Screening crystals that contain antimony for a target maximum zone-centre phonon frequency without LO shift

The search covers 9 crystals that contain antimony and looks for a maximum zone-centre phonon frequency without LO shift of 608 cm⁻¹ within 20 cm⁻¹. Each candidate is calculated in turn with LDA in the unnamed code.

The following mean nearest-neighbour distances come from earlier calculations on the candidates.

\begin{tabular}{lr}
\hline
candidate & mean nearest-neighbour distance (Å) \\
\hline
GaIn3SbP3 (R3m) & 2.47 \\
WSb2O6 (Aea2) & 1.92 \\
PbSbS2 (P6\_3/mmc) & 2.72 \\
Nb3Sb (Pm-3n) & 2.68 \\
AlGa3SbP3 (Pmm2) & 2.39 \\
PtSb2 (Pa-3) & 2.66 \\
Al3InSb4 (R3m) & 2.66 \\
InNi4Sn2Sb (I4/mmm) & 2.55 \\
InB3Sb4 (R3m) & 2.32 \\
\hline
\end{tabular}

In earlier results on crystals that contain antimony, mean nearest-neighbour distances and maximum zone-centre phonon frequencies without LO shift mostly move in opposite directions, a larger mean nearest-neighbour distance going with a lower maximum zone-centre phonon frequency without LO shift. The search relies on this. Run 1: AlGa3SbP3, giving 420 cm⁻¹. Too low. A candidate with a smaller mean nearest-neighbour distance is next, InB3Sb4 (2.32 Å), which gives 603 cm⁻¹. The search stops here, since this crystal matches 608 cm⁻¹.